Using UPET with PET-OMat-S, we locate the biaxial strain in the (100) plane at which Na2CoRuO4 (C2/m) reaches a volume per atom of 11.191 Å³ to within 0.020 Å³. The available settings are limited to 0, +0.8, +1.6 and +2.4 %.

At 0 %, the first calculation yields 11.069 Å³.
So far the result is too low. From physics, stretching a crystal usually gives it more volume. This points to +1.6 %, and the run gives 11.294 Å³.
A straight line through the last two runs reaches the target at about +0.87 %. The nearest available setting is +0.8 %, which gives 11.185 Å³.
This value is within the tolerance, which ends the search.